# Strain along the line at right angles to a shortest lattice vector under uniaxial stress as a means of fixing the film height of CoC2S2N2 (single layer)

The question is at which strain along the line at right angles to a shortest lattice vector under uniaxial stress the film height of CoC2S2N2 (single layer) comes to 2.923 Å to within 0.007 Å. It is answered by calculations with PBE in SIESTA. The available settings are limited to 0, +1.5, +3 and +6 %, and each run uses one of these.

An initial run at 0 % returns 2.971 Å. The first run used an end setting of the range and its result was too high, so only settings on one side remain. The next is +1.5 %, which gives 2.927 Å. With this result inside the tolerance, the search is concluded.